Out of 11 crystals with the wurtzite structure, I looked for one with a Debye temperature of 143 K, within 20 K. Each candidate was calculated in turn using PET-OMAD-S in UPET.

For each of the candidates, the mean nearest-neighbour distance is known from previous calculations. These values are given below.

```
candidate  mean nearest-neighbour distance (Å)
MgS                                       2.44
LiBr                                      2.51
LiI                                       2.74
CdSe                                      2.63
MgTe                                      2.79
MgO                                       1.98
SiC                                       1.88
HgTe                                      2.82
HgSe                                      2.65
MgSe                                      2.57
CdS                                       2.52
```

The choice of candidates was guided by earlier results for crystals with the wurtzite structure, in which a larger mean nearest-neighbour distance is mostly accompanied by a lower Debye temperature.

First, CdS was calculated, and the result is 213 K. The value is above the target, so the next candidate has a larger mean nearest-neighbour distance. This is MgSe (2.57 Å), which gives 210 K. As this is too high, a crystal with a larger mean nearest-neighbour distance was needed, and CdSe, at 2.63 Å, gives 175 K. A linear estimate based on the last two results suggests a mean nearest-neighbour distance of about 2.68 Å. Of the remaining crystals, HgSe (2.65 Å) lies nearest to this, and its result is 137 K. This is close enough to 143 K to meet the tolerance, so this crystal is the one that was wanted.